The biaxial strain in the (0001) plane required for the density of InSe (R3m) to reach 5.500 g/cm³, within a tolerance of 0.005 g/cm³, is located by a series of PET-MAD-S 1.6+D3(BJ) runs in UPET. Only the settings -0.5, 0, +0.5 and +1 % were accessible to the calculations.

The first run, at -0.5 %, gives 5.539 g/cm³. +0.5 % was tried next, because the value so far was too high and stretching a crystal usually lowers its density. It gave 5.465 g/cm³. The target is estimated at roughly +0.03 % by a straight line through the last two points. The calculation is performed at the nearest available setting, 0 %, giving 5.498 g/cm³. This result is within the tolerance, so the search was concluded.